This brief seeks the biaxial strain in the (0001) plane that brings the density of TiZn2 (P6_3/mmc) to 7.158 g/cm³ within 0.030 g/cm³, using PBEsol in GPAW. Runs can be performed only at -3, -1.5, 0, +1.5 and +3 %.

The first run, at 0 %, gives 6.881 g/cm³. -1.5 % is chosen next because the value is too low and stretching a crystal usually lowers its density. It gives 7.027 g/cm³. A straight line through the last two runs reaches the target at about -2.8 %. The nearest available setting is -3 %, which gives 7.174 g/cm³. The result is close enough to the target, and no further runs are needed.